Among 12 crystals that contain zinc, which one has a density of 4.492 g/cm³, within 0.100 g/cm³? To answer this, we calculate the density with PBEsol in GPAW 26.7.0, one candidate after another. The table gives the mean atomic mass of each candidate. These values are known in advance.

| candidate | mean atomic mass (u) |
|---|---|
| KZnSb (P-6m2) | 75.4 |
| BaZn2P2 (I4/mmm) | 66.0 |
| ZnPbSeS (P4/mmm) | 95.9 |
| ZnCu2PbTe4 (Aem2) | 113.8 |
| ZnAl2S4 (I-4) | 35.4 |
| Zn3Se2S (Immm) | 64.4 |
| ZnSe (wurtzite) | 72.2 |
| ZnGeH6 (R-3) | 18.0 |
| ZnCdSe2 (Cm) | 83.9 |
| MgZnSe2 (P-6m2) | 61.9 |
| ZnCdGe2P4 (I-4) | 55.9 |
| MgZnCd2Se4 (P3m1) | 78.8 |

We draw on earlier results for crystals that contain zinc. In these, a higher mean atomic mass usually comes with a higher density. The search is guided accordingly.

The search starts with MgZnCd2Se4, which gives 5.004 g/cm³. Too high. We move to a lower mean atomic mass and select BaZn2P2, with 66.0 u. There the value is 5.340 g/cm³. The result for BaZn2P2 moved away from the target, against the rule of thumb. The mean atomic mass is not all that counts. The search continues. Since the value is above the target, the search moves to a crystal with a lower mean atomic mass, namely ZnCdGe2P4 (55.9 u), which gives 4.426 g/cm³. The result matches the target of 4.492 g/cm³. This crystal is the one sought.